The mean nearest-neighbour distance of 13 crystals of four elements is not yet known. One with 1.96 Å, within 0.05 Å, is wanted. They are calculated one at a time with r2SCAN+D3(BJ) in the unnamed plane-wave code.

The mean atomic mass of each candidate is already known:

| candidate | structure | mean atomic mass (u) |
|---|---|---|
| Ag2GeTeS2 | Imm2 | 80.02 |
| SrBiAsO6 | P312 | 51.95 |
| TiSn2Se2S4 | C2/m | 63.50 |
| Cs2AuPCl6 | P4/mmm | 70.65 |
| NaGaTeSe | P-6m2 | 74.82 |
| YScV2O8 | I-4 | 30.31 |
| H3C8N2O2 | P2_1 | 10.61 |
| In4TeSeC2 | R3m | 86.23 |
| LaTi2CuO6 | P4/mmm | 39.42 |
| AgCNO | Ama2 | 37.47 |
| ZnCdSn2O4 | P4/nmm | 59.90 |
| Sc2Bi2Te3Se3 | Cm | 112.76 |
| ZrHf3Se3S5 | Cm | 85.33 |

In crystals of four elements, mean atomic mass and mean nearest-neighbour distance mostly rise together, according to earlier results. So a higher mean atomic mass points to a larger mean nearest-neighbour distance. This guides the choice.

The search starts with ZrHf3Se3S5, whose mean nearest-neighbour distance is 2.57 Å.

The result lies above the target. Next is ZnCdSn2O4, with a lower mean atomic mass of 59.90 u. It gives 2.13 Å.

The linear estimate from the last two results is a mean atomic mass of about 50.07 u. Among the remaining candidates, SrBiAsO6 is nearest, with 51.95 u. The result is 1.95 Å.

This crystal matches the target. The search ends after three runs.